The search is for a crystal among 13 crystals of space group P3m1 that contain tellurium whose maximum zone-centre phonon frequency without LO shift is 154.8 cm⁻¹ within 9.0 cm⁻¹. Calculations with PET-MAD-S 1.6 in UPET 0.3.1 are done for one candidate at a time.

The following table lists the previously calculated volume per atom of each candidate.

```
candidate    volume per atom (Å³)
InCuTe2                     30.23
ZnHg2Pb3Te6                 39.59
MgZn2Te2Se                  28.06
Zn5PbTe5Se                  29.93
Zn3Cd3Te5Se                 30.78
BaZn2TeC                    22.18
Mg6TeSe2S3                  25.54
Hg4TeSe2S                   30.24
BaHg2TeC                    26.85
Mg4TeSe2S                   27.09
Mg5HgTe3S3                  28.44
BaCd2TeC                    25.96
Cd3TeSeS                    29.60
```

Since earlier results for crystals of space group P3m1 that contain tellurium show that a lower maximum zone-centre phonon frequency without LO shift is mostly found together with a larger volume per atom, the candidates were chosen accordingly. The first candidate is Mg5HgTe3S3, for which a maximum zone-centre phonon frequency without LO shift of 377.8 cm⁻¹ is obtained. To bring the result down, ZnHg2Pb3Te6 was tried, having a larger volume per atom of 39.59 Å³. It gives 155.4 cm⁻¹. This crystal meets the tolerance and is the one that was looked for.